The search described below seeks the biaxial strain in the (001) plane at which Zn2TeS (P-4m2) has a density of 4.94 g/cm³, within 0.01 g/cm³, with every run done with PBE in VASP. Runs are available at -3, -2, -1 and 0 % and at no other settings, which means the setting in question can only be one of these.

Starting at 0 %, the calculation gives 4.90 g/cm³. It is known that stretching a crystal usually lowers its density. With the current value too low, this pointed the search toward -2 %, and the run there gave 4.99 g/cm³.

A straight line through the last two runs reaches the target at about -0.9 %, so the nearest available setting, -1 %, is taken next and gives 4.94 g/cm³. This satisfies the tolerance, and the search is complete.